The search covers 12 crystals that contain indium. Target: a minimum optical phonon frequency of 13 cm⁻¹, tolerance 3 cm⁻¹. Each candidate is calculated separately with optB88-vdW in CP2K 2026.2.

For each candidate, volume per atom is already available from earlier calculations:

```
candidate,volume per atom (Å³)
In5As4P (Imm2),29.36
AlGaInSb3 (P3m1),32.61
AlInBiAs (P3m1),31.69
In4P3Cl3 (P-1),25.76
GaInSe2 (R3m),28.16
YSc2InN4 (I-4m2),12.78
K2GaInS4 (I-4),27.14
InTlTe2 (I4/mcm),34.60
Li2GaInS4 (I-4),21.76
Cs2InAgBr6 (Fm-3m),34.45
AlInAsP (R3m),25.04
GaIn2P3 (Imm2),24.73
```

Among crystals that contain indium, volume per atom and minimum optical phonon frequency mostly move in opposite directions in earlier results: a larger volume per atom goes with a lower minimum optical phonon frequency. The search uses this.

First run: AlInAsP, giving 66 cm⁻¹.

To bring the value down, a crystal with a larger volume per atom is taken: Cs2InAgBr6, at 34.45 Å³. Its result is 12 cm⁻¹.

The target of 13 cm⁻¹ is met by this crystal, and the search stops here.